At what strain along [110] under uniaxial stress does the volume per atom of LaOF (P4/nmm) reach 16.338 Å³, to within 0.020 Å³? We answer this with calculations using MACE-MPA-0 in MACE. Calculations are possible at -3.6, -2.4, -1.2 and 0 %, but not at any setting in between.

The first run, at -2.4 %, gives 16.223 Å³. The current value is too low, and stretching a crystal usually gives it more volume. This points towards -1.2 %, where the result is 16.330 Å³. This is within the tolerance, so the search stops here.